Target: a band gap of 4.068 eV, tolerance 0.200 eV, among 12 crystals that contain lanthanum. The calculations use r2SCAN+D3(BJ)-ATM in the unnamed code and treat one candidate at a time. The table lists the volume per atom of every candidate, taken from earlier calculations.

```json
[
  {"candidate": "LaAuGe (P6_3mc)", "volume per atom (Å³)": 23.6},
  {"candidate": "LaLuS3 (Pnma)", "volume per atom (Å³)": 24.1},
  {"candidate": "LaAlO3 (cubic perovskite)", "volume per atom (Å³)": 10.8},
  {"candidate": "LaSc2BiO6 (R3)", "volume per atom (Å³)": 13.4},
  {"candidate": "La4Se3N2 (Pnnm)", "volume per atom (Å³)": 25.8},
  {"candidate": "LaBiO4 (C2/c)", "volume per atom (Å³)": 14.7},
  {"candidate": "KLaZnH6 (P3m1)", "volume per atom (Å³)": 11.0},
  {"candidate": "LaNbO4 (P-4m2)", "volume per atom (Å³)": 12.5},
  {"candidate": "K2La2ZrSn3O12 (I4mm)", "volume per atom (Å³)": 13.5},
  {"candidate": "LaGaAu (P6_3/mmc)", "volume per atom (Å³)": 23.5},
  {"candidate": "NaLaZr2O6 (Amm2)", "volume per atom (Å³)": 14.0},
  {"candidate": "La6MgAl (P4/mmm)", "volume per atom (Å³)": 31.7}
]
```

For crystals that contain lanthanum, earlier results link a larger volume per atom to a smaller band gap in most cases. The search uses this to pick candidates. The candidate La4Se3N2 goes first and gives 1.346 eV. That is too low, so the next candidate has a smaller volume per atom: LaSc2BiO6, at 13.4 Å³. It gives 3.410 eV. The result falls short of the target. We move to a smaller volume per atom and pick LaAlO3 (10.8 Å³), which gives 4.032 eV. The value falls within the tolerance, which makes this the crystal the search looks for.